I looked for a crystal among 12 crystals that contain titanium whose formation energy is −0.3431 eV/atom, allowing 0.0700 eV/atom either way, using PBEsol in GPAW on one candidate at a time.

I list the mean nearest-neighbour distance of each candidate here, as known from earlier calculations.

| candidate | structure | mean nearest-neighbour distance (Å) |
|---|---|---|
| ZrTi2TaSi4 | Pmmm | 2.596 |
| TiPdGe | P4/nmm | 2.564 |
| Ti2Al12WMo | I4/mmm | 2.682 |
| TiV | WC type | 2.754 |
| TiCu | Pmma | 2.612 |
| TiTaSi2 | Pmm2 | 2.587 |
| Ti2GeO | Cmmm | 2.155 |
| TiWSi2Ge2 | C2 | 2.545 |
| Rb2TiCl6 | Fm-3m | 2.595 |
| Ti3PtGe4 | Pm | 2.596 |
| ScTiBi2O6 | R3 | 2.077 |
| HfTiB2 | Pmc2_1 | 2.117 |

I rely on a trend seen in earlier results for crystals that contain titanium: those with a larger mean nearest-neighbour distance mostly have a higher formation energy.

Starting with ZrTi2TaSi4, I obtain a formation energy of −0.5110 eV/atom. To bring the value up I go to a larger mean nearest-neighbour distance: Ti2Al12WMo at 2.682 Å gives −0.3199 eV/atom. This is the crystal I was looking for.